## Finding the strain along [0001] under uniaxial stress that gives SrGaSnH (P3m1) a chosen density

Goal: find the strain along [0001] under uniaxial stress at which the density of SrGaSnH (P3m1) equals 5.08 g/cm³ to within 0.01 g/cm³. Method: r2SCAN calculations in VASP. For this question, the set of allowed settings is fixed: 0, +1.5, +3 and +4.5 %.

Run 1 is at 0 % and gives 5.20 g/cm³. At this point the result is too high. It is known that stretching a crystal usually lowers its density. Applying this, the next setting is +1.5 %, and the run gives 5.14 g/cm³. A straight line through the last two runs reaches the target at about +3.0 %. The nearest available setting is +3 %, and it gives 5.08 g/cm³. This result is within the tolerance, and the search ends after three runs.